At what biaxial strain in the (0001) plane is the density of Co3Ni3Ru (R3m) equal to 9.442 g/cm³, within 0.010 g/cm³? r2SCAN calculations in the unnamed code give the answer. Calculations can be done at 0, +0.75, +1.5 and +2.25 % and at no other setting.

The first run, at 0 %, gives 9.549 g/cm³.

+1.5 % comes next, because stretching a crystal usually lowers its density and the value so far is too high. It gives 9.348 g/cm³.

A linear estimate from the last two runs puts the target near +0.80 %. The closest setting, +0.75 %, gives 9.448 g/cm³.

Close enough to the target. Search finished after three runs.